Which of 9 crystals of space group Fm-3m that contain oxygen has a lattice parameter a of 7.895 Å, within 0.030 Å? The lattice parameter a is calculated with r2SCAN in VASP, one candidate at a time. The table below lists the mean atomic mass of every candidate, known beforehand.

```
candidate  mean atomic mass (u)
Sr2CrSnO6                 44.19
Ba2AlOsO6                 58.79
AlSn2BiO6                 56.94
Sr3WO6                    54.27
NaLaSn2O6                 49.53
SrZr2PbO6                 57.33
SrV2O6                    31.72
CoPb2TeO6                 69.69
Ca2TiSiO6                 25.21
```

Earlier results for crystals of space group Fm-3m that contain oxygen show that those with a higher mean atomic mass mostly have a larger lattice parameter a. This guides the choice of the next candidate.

1. First comes SrZr2PbO6, whose lattice parameter a is 8.304 Å.
2. The value exceeds the target. A crystal with a lower mean atomic mass is next, Sr2CrSnO6 with 44.19 u, and it gives 7.898 Å.

This is the crystal sought. It was found after two runs.